At what biaxial strain in the (001) plane is the density of TaNb2VO8 (Cmm2) equal to 6.27 g/cm³, within 0.01 g/cm³? We settle this with PET-OMat-S calculations in UPET. Keep in mind that the runs are limited to -1.5, -1, -0.5 and 0 %.

At 0 %, the first result is 6.23 g/cm³. We are too low at the moment. Recall that stretching a crystal usually lowers its density. Following that, we try -1 % next, which gives 6.30 g/cm³. A linear estimate from the last two points puts the target near -0.57 %, so we run at -0.5 %, the closest setting, and get 6.27 g/cm³. That meets the target, so we stop after three runs.